Finding the strain along [111] under uniaxial stress that gives In4As3P (P-43m) a chosen mean nearest-neighbour distance

The question here is at which strain along [111] under uniaxial stress the mean nearest-neighbour distance of In4As3P (P-43m) reaches 2.5880 Å, within 0.0005 Å. We answer it with PBEsol calculations in VASP. The list of possible settings is short: -0.8, 0, +0.8 and +1.6 %. Nothing outside that list can be run.

The first run is at 0 %, and it gives 2.5930 Å.

The result is too high. It helps to recall that stretching a crystal usually moves its atoms apart. Following that, we try -0.8 %, which gives 2.5882 Å. That is within the tolerance, and the search stops after two runs.